This search covers 12 crystals that contain ruthenium. The target is a formation energy of −2.2023 eV/atom, within 0.0900 eV/atom. We run r2SCAN in VASP for one candidate at a time. Here is the mean nearest-neighbour distance for each candidate, taken from earlier calculations.

```
candidate,mean nearest-neighbour distance (Å)
Ti2FeRuO6 (Cm),1.870
PtRuSiGe (Pmn2_1),2.447
Ti2AlRu3 (P4/mmm),2.624
Al4RuOs (P2_1/c),2.566
RuPbAsP (P3m1),2.419
RuO2 (rutile),1.936
ZrRu2 (P6_3/mmc),2.690
NiRuWMo (Pmm2),2.649
TaRu6W (P4/mmm),2.705
Ir2RuSi6 (P-3m1),2.441
Ba2TaRuO6 (P4/mmm),2.156
NiPtRu2 (P-6m2),2.570
```

Among crystals that contain ruthenium, the formation energy is mostly higher where the mean nearest-neighbour distance is larger. This is known from earlier results. We choose candidates with it in mind.

1. We start with PtRuSiGe. Its formation energy comes out as −0.5560 eV/atom.
2. This is too high. So we pick a crystal with a smaller mean nearest-neighbour distance: RuO2, with 1.936 Å. It gives −1.2243 eV/atom.
3. The result is too high. Next comes a crystal with a smaller mean nearest-neighbour distance. We take Ti2FeRuO6 (1.870 Å) and get −2.1761 eV/atom.

The search ends here, after three runs. This is the crystal we looked for.